**Locating the share of Ca replaced by Zn at which CaTe (NiAs type) reaches a target density**

For CaTe (NiAs type), we vary the share of Ca replaced by Zn until the density matches 6.76 g/cm³ within 0.10 g/cm³. All runs use HSE06 in the unnamed code. The available settings are limited to 0, 33.3, 50, 83.3 and 100 %.

We start at 33.3 % and obtain 4.87 g/cm³. The result lies below the target, so we probe 83.3 % to see which way the value moves. This run gives 6.20 g/cm³. We extend the step to 100 %, since the last change is in the right direction but insufficient. The result is 6.73 g/cm³. The result meets the target of 6.76 g/cm³ within the tolerance, so the search stops after three runs.